For Hf3Ti3N4 (R32), the aim is a density of 10.3 g/cm³ within 0.1 g/cm³, reached by varying the pressure. The runs use PET-OMat-S in UPET. Runs can be carried out at 0, 4, 8 and 16 GPa, and at no other setting.

The first run, at 0 GPa, gives 9.6 g/cm³.

Physical reasoning fixes the next step. The present value is too low, and pressure raises the density, so the search continues with 4 GPa, giving 9.8 g/cm³.

The last two runs, joined by a straight line, point to roughly 14.0 GPa. At 16 GPa, the closest setting that can be used, the result is 10.3 g/cm³.

With the result inside the tolerance, the search is complete after three runs.